Searching crystals with the rock-salt structure for a given lattice parameter a

I searched 14 crystals with the rock-salt structure for a lattice parameter a of 5.021 Å, with a tolerance of 0.100 Å, calculating one candidate at a time with PET-MAD-S 1.6 in UPET.

For each candidate I already had the mean atomic mass, shown in this table.

\begin{tabular}{lr}
\hline
candidate & mean atomic mass (u) \\
\hline
TiSi & 37.98 \\
HgS & 116.33 \\
CsCl & 84.18 \\
InTe & 121.21 \\
NbS & 62.48 \\
LiH & 3.97 \\
NbGe & 82.77 \\
TlCl & 119.91 \\
LuBi & 191.97 \\
LaTe & 133.25 \\
VN & 32.47 \\
SbSe & 100.37 \\
AlN & 20.49 \\
TaC & 96.48 \\
\hline
\end{tabular}

In earlier results for crystals with the rock-salt structure, the ones with a higher mean atomic mass mostly had a larger lattice parameter a, which is what I used here.

1. I started with SbSe, which gives 5.953 Å.
2. This is too high, so a crystal with a lower mean atomic mass is next: NbS, with 62.48 u. It gives 5.052 Å.

So this crystal is the answer, after two runs.